Which of 10 crystals with the Heusler structure that contain indium has a minimum optical phonon frequency of 54 cm⁻¹, within 4 cm⁻¹? We calculate the minimum optical phonon frequency candidate by candidate with PET-OMat-S in UPET. We take the mean nearest-neighbour distance of each candidate from earlier calculations and collect it in the table below.

| candidate | mean nearest-neighbour distance (Å) |
|---|---|
| InAuSn2 | 3.19 |
| InFeCo2 | 2.59 |
| NaSrIn2 | 3.40 |
| Li2InCu | 2.73 |
| Sr2NdIn | 3.66 |
| Sr2LuIn | 3.59 |
| MgInAg2 | 2.92 |
| Li2LaIn | 3.08 |
| In2NiAg | 2.86 |
| InNi2Ag | 2.67 |

Among crystals with the Heusler structure that contain indium, a larger mean nearest-neighbour distance has mostly gone together with a lower minimum optical phonon frequency in earlier results, and the search makes use of this. The first candidate is InFeCo2, and its minimum optical phonon frequency comes out as 169 cm⁻¹. The result lies above the target. We move to a larger mean nearest-neighbour distance and choose Sr2LuIn (3.59 Å), which yields 54 cm⁻¹. The result lies within the tolerance. We take this crystal as the answer and end the search.